**Finding a target formation energy among crystals that contain arsenic**

The task is to find, among 12 crystals that contain arsenic, one whose formation energy is −0.521 eV/atom within 0.030 eV/atom. The formation energy comes from PBEsol calculations in GPAW, run for one candidate at a time.

Here is the mean nearest-neighbour distance of each candidate, taken from earlier calculations:

| candidate | mean nearest-neighbour distance (Å) |
|---|---|
| Al2GaBSb2As2 (Cm) | 2.331 |
| Ca2Si2AsP2Br3 (Cm) | 2.488 |
| Ca3GeAs (Pm-3m) | 2.944 |
| Ga2InSb2As (P3m1) | 2.618 |
| In5Sb2As3 (Imm2) | 2.663 |
| B4SbAsP2 (Pmm2) | 2.024 |
| ZrAs2 (Pnma) | 2.708 |
| GeSnAsP (Cm) | 2.549 |
| MoAsP (Cmc2_1) | 2.355 |
| GaIn2As3 (Imm2) | 2.521 |
| GaBSbAs (P3m1) | 2.256 |
| Al4As3P (Pm-3m) | 2.602 |

For crystals that contain arsenic, earlier results link a larger mean nearest-neighbour distance to a lower formation energy in most cases. This is used to pick the next candidate.

1. Starting with Al2GaBSb2As2, the calculated formation energy is −0.045 eV/atom.
2. Too high. The next candidate is In5Sb2As3, whose mean nearest-neighbour distance is larger at 2.663 Å, and it gives −0.144 eV/atom.
3. The result is above the target, so I moved to a crystal with a larger mean nearest-neighbour distance, namely Ca3GeAs at 2.944 Å. It gives −0.501 eV/atom.

This is close enough to −0.521 eV/atom, and the search ends here after three runs.